## Si5GeN8 (Pm): minimum direct gap controlled by biaxial strain in the (001) plane

Calculations with HSE06@PBE, carried out in GPAW, are used to find the biaxial strain in the (001) plane that brings the minimum direct gap of Si5GeN8 (Pm) to 5.045 eV, within 0.070 eV. Relaxed structures served as input, obtained beforehand with PBE. Calculations are available only at the following settings: 0, +1.5, +3 and +4.5 %.

Starting at +3 % yields 5.226 eV. This is too high. A single run does not show which way to go, so a second run is made at +1.5 %. It gives 5.463 eV. The last two runs, joined by a straight line, point to roughly +4.1 %. +4.5 % is the closest setting available and yields 4.896 eV. Between +3 % and +4.5 %, which are neighbours among the available settings, the result passes through 5.045 eV, yet neither run lands within the tolerance. The search ends with +4.5 % as the closest, at 4.896 eV. Interpolating linearly gives about +3.8 %.

The runs described above are listed below in the order in which they were made.

```
strain (%)  minimum direct gap (eV)
3                             5.226
1.5                           5.463
4.5                           4.896
```